We sought the share of Ni replaced by Pd at which the density of states near the Fermi level of Ni3C (R-3c) reaches 0.475 states/eV per atom, within 0.010 states/eV per atom, using r2SCAN calculations in the unnamed code. Only the settings 0, 16.7, 50, 83.3 and 100 % are accessible in the present set of runs.

At 0 %, the initial calculation yields 0.581 states/eV per atom. 16.7 % was tried next, because the first run, made at the end of the range of settings, gave a value that was too high and left candidates on one side only. It gave 0.550 states/eV per atom.

The linear estimate from the last two runs is about 57 %. Choosing the nearest setting, 50 %, gives 0.481 states/eV per atom. No further settings were tried, as this value falls within the tolerance. The search thus required three runs.